The aim is to find, among 8 crystals of space group P-43m, a crystal with an estimated Vickers hardness of 3.4 GPa, to within 0.4 GPa. Each candidate is calculated in turn with r2SCAN in the unnamed plane-wave code. Earlier calculations supply the following volumes per atom for the candidates.

| candidate | volume per atom (Å³) |
|---|---|
| Al4PN3 | 12.60 |
| Ge7Sn | 24.32 |
| Si5Ge3 | 21.02 |
| In4PN3 | 17.84 |
| B4PN3 | 7.33 |
| Ga4PN3 | 13.36 |
| GaIn3Sb4 | 33.55 |
| In4P3N | 22.87 |

Guide for the choice: in earlier results for crystals of space group P-43m, crystals with a larger volume per atom have mostly had a lower estimated Vickers hardness. First, In4PN3: 6.8 GPa. Above the target, so the next candidate should have a larger volume per atom. Si5Ge3, at 21.02 Å³, gives 9.8 GPa. Si5Ge3 moved the result further from the target, so the volume per atom alone is not a reliable guide. Being too high, the result pointed to a crystal with a larger volume per atom. That was Ge7Sn, at 24.32 Å³, with a result of 7.2 GPa. The result is above the target. Next is GaIn3Sb4, whose volume per atom is larger at 33.55 Å³. It gives 3.5 GPa. The result is close enough to 3.4 GPa. I take this crystal as the answer.